## Finding the strain along [0001] under uniaxial stress that gives TaSiC2 (P3m1) a target mean nearest-neighbour distance

The task is to find the strain along [0001] under uniaxial stress at which TaSiC2 (P3m1) has a mean nearest-neighbour distance of 1.962 Å, to within 0.001 Å. The calculations use PET-OMAD-S in UPET. Only 0, +0.75, +1.5 and +2.25 % can be chosen as settings for a run.

At +0.75 %, the starting point, the result is 1.959 Å.

The value so far is too low. Since stretching a crystal usually moves its atoms apart, the next run uses +2.25 %, which gives 1.965 Å.

A straight line through the last two runs reaches the target at about +1.50 %. The nearest setting available is +1.5 %, and it gives 1.963 Å.

This matches the target of 1.962 Å within the tolerance, so the search stops after three runs.